The biaxial strain in the (001) plane is sought at which ScHf2TaO8 (I-4) has a band gap of 3.641 eV, with a tolerance of 0.010 eV. Calculations with PBE in CP2K decide the question. Structures: relaxed with PBEsol prior to these calculations. The set of permitted settings is restricted to 0, +1, +2 and +3 %.

Starting at +3 %, the result is 3.615 eV. With +1 %, the next run gives 3.747 eV. This setting was chosen because the first run, made at the outermost available setting, gave a value below the target, which leaves settings on one side only. With the target enclosed between the values at +1 % and +3 %, the next setting is +2 %, which lies between them. It yields 3.679 eV. The search ends without a setting within the tolerance. The neighbouring settings +2 % and +3 % give results on either side of 3.641 eV. The nearest result is that of +3 %, 3.615 eV. A straight line between the two results gives the target at approximately +2.6 %.